## On the share of Pd replaced by Pt required for a given lattice parameter a of Pd (fcc)

At what share of Pd replaced by Pt does the lattice parameter a of Pd (fcc) reach 3.9365 Å, to within 0.0020 Å? This question is addressed here by calculations with r2SCAN in GPAW 26.7.0. The set of settings at which calculations were possible is limited to 0, 25, 50, 75 and 100 %.

The first calculation, at 25 %, gives 3.9234 Å. Being too low, the first value calls for a second run, since the appropriate direction cannot be inferred from one result. At 50 %, the value is 3.9296 Å. The last two results, joined by a straight line, indicate a setting of about 78 %. The next run uses the closest available value, 75 %, and gives 3.9378 Å. The result is therefore within the tolerance, and the search concludes.